Here the biaxial strain in the (001) plane is varied until the density of Pb2SeS (Pmm2) comes to 8.183 g/cm³, allowing 0.020 g/cm³ either way. Each run is a PBEsol calculation in SIESTA 5.4.2. Runs can be set up at -4.5, -3, -1.5 and 0 %, but not at any setting other than these.

At 0 % the result is 7.892 g/cm³.

So far the result is too low, and because stretching a crystal usually lowers its density, the search moves to -3 %. That run gives 8.195 g/cm³. That falls within the tolerance around the target, which ends the search.